This search addresses the pressure at which SnSbF (P-6m2) attains a lattice parameter c of 3.3087 Å (tolerance 0.0060 Å), using Quantum ESPRESSO 7.5 at the PBE+D3(BJ) level. The search was confined to the discrete settings 0, 2, 4 and 8 GPa.

At 0 GPa, a value of 3.4211 Å is obtained. The value obtained so far was too high. Since pressure usually shortens the lattice parameters, the search was moved to 4 GPa, where 3.3588 Å was obtained.

A straight line through the last two runs reaches the target at about 7.2 GPa. The nearest available setting, 8 GPa, gives 3.3076 Å. The tolerance is therefore satisfied, and the search was completed after three runs.

All runs described above are listed in the table below in the order in which they were performed.

```
pressure (GPa)   c (Å)
0               3.4211
4               3.3588
8               3.3076
```